## Searching among bismuth-doped crystals for a chosen substitution energy

Out of 10 bismuth-doped crystals, one is sought whose substitution energy equals 7.4 eV within 0.2 eV. The substitution energy is computed candidate by candidate with PET-MAD-S 1.6 in UPET.

The change in volume per atom of every candidate is known from earlier calculations. The following table collects these values.

| candidate | crystal structure | defect | change in volume (%) |
|---|---|---|---|
| NbMoN2 | P6_3/mmc | Bi-doped, cell of 32 atoms | 3.358 |
| SiGe4Sn3 | Cm | Bi-doped, cell of 32 atoms | 1.151 |
| Al2Ga4SbAs5 | Pm | Bi-doped, cell of 48 atoms | 0.383 |
| Li3Ag3Sn2 | Pmm2 | Bi-doped, cell of 32 atoms | 1.237 |
| Si2Ge3C | Cm | Bi-doped, cell of 36 atoms | 2.213 |
| CuRh2Se4 | spinel | Bi-doped, cell of 28 atoms | 1.536 |
| SrAg4Sb2 | R-3m | Bi-doped, cell of 28 atoms | 0.563 |
| Si7Sn | Amm2 | Bi-doped, cell of 32 atoms | 0.451 |
| Ga2Se3 | Cc | Bi-doped, cell of 50 atoms | 1.295 |
| ZrHfTiN3 | P3m1 | Bi-doped, cell of 24 atoms | 3.477 |

For bismuth-doped crystals, those with a larger change in volume per atom have mostly shown a higher substitution energy in earlier results. The choice of the next candidate follows this pattern.

The search starts with Bi-doped CuRh2Se4, which gives 1.0 eV. The value falls short of the target, so the search moves to a larger change in volume per atom. The next candidate, Bi-doped NbMoN2, has 3.358 %. It yields 5.7 eV. Since the result is too low, a candidate with a larger change in volume per atom is chosen. Bi-doped ZrHfTiN3 has a change in volume per atom of 3.477 % and gives 7.4 eV. This crystal meets the target of 7.4 eV within the tolerance. Three runs were needed in total.